The task here is to find the strain along [001] under uniaxial stress at which the uniaxial stress of Sb4Te3S3 (C2/m) comes to −0.74 GPa, within 0.10 GPa. We answer it by calculation with LDA in CP2K. Only a discrete set of settings can be examined here, namely -2.4, -1.2, +1.2 and +2.4 %.

A first calculation at +2.4 % yields 1.35 GPa. It helps here to recall that more stretching needs more tensile stress. The value obtained so far is too high, so the next run uses +1.2 %, on the side this indicates, and yields 0.68 GPa. By a linear estimate from the two latest runs the target lies at about −1.3 %, so the next run is made at −1.2 %, the nearest setting available. It gives −0.68 GPa. This is close enough to the target, and no further run is needed.